We want the biaxial strain in the (001) plane that brings the band gap of Si2Sn3 (Cm) to 0.293 eV, with a tolerance of 0.020 eV. To find it, we run calculations with LAK in VASP at several settings. All crystal structures were first relaxed with r2SCAN, and the calculations were then done on those structures. For this exercise, a calculation can be done at -3, -2, -1 and 0 %, but not in between or beyond these values.

We start at 0 %. The result is 0.615 eV.

We began at one end of the range and got a value above the target. The search can only continue in one direction now. Trying -2 % gives 0.440 eV.

A linear estimate from the last two runs puts the target at roughly -3.7 %. The nearest setting we can use is -3 %, which gives 0.306 eV.

The result falls within the tolerance, so the search is finished after three runs.